This search covers 14 crystals that contain oxygen and looks for a density of 7.25 g/cm³ within 0.20 g/cm³, using MACE-MPA-0+D3(BJ) as implemented in MACE 0.3.16 for one candidate after another. We have the mean atomic mass for all candidates in hand. Here it is.

| candidate | mean atomic mass (u) |
|---|---|
| Ba3SrNb2O9 (P-3m1) | 55.3 |
| SnSiO4 (P-3m1) | 35.1 |
| MgZn3Cd2O6 (Cm) | 45.1 |
| BaCaO4 (P2_1/c) | 40.2 |
| ScNbO4 (P2/c) | 33.6 |
| YBiS2O (P4/nmm) | 75.6 |
| GeCO4 (C2) | 24.8 |
| La3NbO7 (Cmcm) | 56.5 |
| LaLuY2O6 (Pm) | 58.8 |
| Hf3N2O3 (Cmcm) | 76.4 |
| KNaTaNbO6 (R3m) | 43.2 |
| InO (I4/mmm) | 65.4 |
| Ba2YbSbO6 (Fm-3m) | 66.5 |
| Li2BiSbO6 (Amm2) | 44.1 |

Earlier results tell us that for crystals that contain oxygen, the density is mostly higher when the mean atomic mass is higher. That guides the choice here. For MgZn3Cd2O6, the first candidate, the density is 5.58 g/cm³. Below target, so we go to LaLuY2O6, whose mean atomic mass is higher at 58.8 u. Result: 6.98 g/cm³. Drawing a straight line through the last two points, we expect the target near a mean atomic mass of 61.4 u. So we take InO (65.4 u) and get 5.84 g/cm³. This goes against our rule of thumb: InO took us away from the target. So the mean atomic mass is only a rough guide, and the search goes on. Since we fell short, we look for a higher mean atomic mass. Hf3N2O3, at 76.4 u, gives 9.10 g/cm³. Fitting a straight line to the last two results gives an estimated mean atomic mass of 70.2 u. Ba2YbSbO6, at 66.5 u, is the best match left. It yields 7.21 g/cm³. That meets the target of 7.25 g/cm³ within the tolerance, and the search stops here.